Goal: among 12 crystals of space group Pmm2, one with a density of 7.363 g/cm³, within 0.400 g/cm³. Candidates run one by one with PBE in the unnamed code.

Mean atomic mass, already known, for each candidate:

| candidate | mean atomic mass (u) |
|---|---|
| HfTi2TaSi4 | 70.9 |
| Hf3TiSe8 | 101.3 |
| Hf3TiS8 | 70.0 |
| Y2Sc3Al2InN8 | 37.1 |
| In4Co5NiAgPd | 85.6 |
| TaGeSnC | 96.1 |
| CoCuAuPt | 128.6 |
| TaNb2Co8Ni | 74.7 |
| AlAg6Sn | 99.1 |
| TiTaAl4Co6 | 57.5 |
| Hf3TiO8 | 59.3 |
| TaWCN | 97.7 |

For crystals of space group Pmm2, earlier results link a higher mean atomic mass mostly to a higher density, which guides the next choice.

Start with TaNb2Co8Ni. Its density is 10.247 g/cm³. To bring the result down, TiTaAl4Co6 was tried, having a lower mean atomic mass of 57.5 u. It gives 7.645 g/cm³. This crystal meets the target of 7.363 g/cm³ within tolerance. Search ends.